Searching crystals that contain oxygen for a target minimum direct gap

The aim is to find, among 11 crystals that contain oxygen, one whose minimum direct gap is 3.606 eV to within 0.200 eV. Each candidate is calculated in turn with PBE+D3, using VASP. We took structures that had already been relaxed with PBEsol.

The following table gives the known mean atomic mass of each candidate.

```
candidate,structure,mean atomic mass (u)
LiAlO2,R-3m,16.48
MgZn3O4,P3m1,35.56
Ga2O3,R-3c,37.49
RbTlO,P4/nmm,101.95
Sr2Ca2Sb2O,Imm2,73.56
Al3InO6,R32,29.18
Al2O3,R3m,20.39
SiO2,P4_12_12,20.03
MgZn2CdO4,Amm2,41.43
CdSO4,Pmn2_1,34.74
GeSnO4,Cmmm,42.56
```

In earlier results for crystals that contain oxygen, the ones whose mean atomic mass is higher mostly have a minimum direct gap that is smaller, so the mean atomic mass is a useful guide here. We start with Al2O3, which gives a minimum direct gap of 4.157 eV. The result is too high, so the next mean atomic mass should be higher. Al3InO6 has 29.18 u. It gives 3.816 eV. From a straight line through the last two results, the target lies at a mean atomic mass of about 34.59 u. The best match left is CdSO4, with 34.74 u, and it gives 3.623 eV. That matches the target of 3.606 eV, and the search ends after three runs.